# Selection among crystals of space group P-43m by longitudinal speed of sound

Here the aim was a longitudinal speed of sound of 13.4 km/s, within 0.3 km/s, among 12 crystals of space group P-43m. Each candidate was calculated in turn at the SevenNet-l3i5 level in SevenNet. For each candidate, the table below lists the mean nearest-neighbour distance from earlier calculations.

```
candidate   mean nearest-neighbour distance (Å)
Al4P3N                                     2.12
Na3CaLaSe4                                 2.88
AlB3P4                                     2.01
B4PN3                                      1.64
Ga4P3N                                     2.18
B4P3N                                      1.77
Rb4MoS4                                    2.80
Ga3InSb4                                   2.71
GaAl3N4                                    1.91
In4P3N                                     2.37
Al3BP4                                     2.13
ZnCd3O4                                    2.10
```

Among crystals of space group P-43m, a larger mean nearest-neighbour distance has mostly gone with a lower longitudinal speed of sound in earlier results. The search was guided by this relation.

1. We began with GaAl3N4, whose longitudinal speed of sound comes out as 9.2 km/s.
2. Next, B4PN3 was chosen for its smaller mean nearest-neighbour distance of 1.64 Å, since the previous value was too low. It yields 13.6 km/s.

The search among crystals stopped here, with the sought crystal identified after two runs.